**Screening crystals of space group Amm2 that contain arsenic for a target band gap**

Which of 12 crystals of space group Amm2 that contain arsenic has a band gap of 0.741 eV within 0.050 eV? The band gap is calculated with PBE in FLEUR MaX-R8.1, one candidate at a time. Structural relaxation was carried out beforehand with PBEsol. Each candidate's mean atomic mass, already known, is listed in the table.

| candidate | mean atomic mass (u) |
|---|---|
| Al4As3P | 45.46 |
| Ga2In2AsP3 | 67.12 |
| Al4AsP3 | 34.47 |
| AlInAs2 | 72.91 |
| In4SbAs3 | 100.73 |
| AlGaIn2Sb3As | 95.82 |
| Al2In2SbAs3 | 78.77 |
| Ga2In2Sb3As | 101.16 |
| Al2Ga2AsP3 | 45.16 |
| Al4SbAs3 | 56.81 |
| GaIn3AsN3 | 66.39 |
| Ga4AsP3 | 55.84 |

Earlier results for crystals of space group Amm2 that contain arsenic show that those with a higher mean atomic mass mostly have a smaller band gap, which guides the choice.

We start with Al4As3P, whose band gap comes out as 1.307 eV. The value exceeds the target, so GaIn3AsN3, with a higher mean atomic mass of 66.39 u, comes next and gives 0.000 eV. The straight line through the last two results reaches the target near a mean atomic mass of 54.52 u. The nearest candidate left is Ga4AsP3 (55.84 u), with 1.338 eV. From the last two results, a straight line suggests a mean atomic mass of about 60.55 u. Al4SbAs3, with 56.81 u, is nearest among the rest and gives 0.771 eV. The search therefore ends here, with this crystal as the one sought.